# Finding a suitable volume per atom among crystals with the half-Heusler structure

This example searches 11 crystals with the half-Heusler structure for a volume per atom of 16.749 Å³, within 0.300 Å³. Using Quantum ESPRESSO with PBE, we calculate the candidates one by one.

The following table lists the candidates together with their mean atomic mass, which is already known.

```
candidate	mean atomic mass (u)
KCuO	39.5
NaLiO	15.3
ZrPtSn	135.0
HfPtSi	133.9
TiPtGe	105.2
HfZnSb	121.9
HfPtGe	148.7
HfCoSi	88.5
ZrNiGe	74.2
ZrCoSb	90.6
NiIrSi	93.0
```

For crystals with the half-Heusler structure, a higher mean atomic mass has mostly gone together with a larger volume per atom in earlier results. We use this to decide which candidate to try. For the first candidate, HfZnSb, the volume per atom is 24.645 Å³. Too high. KCuO, with a lower mean atomic mass of 39.5 u, comes next. It yields 16.742 Å³. That is close enough to 16.749 Å³, and the search ends with this crystal.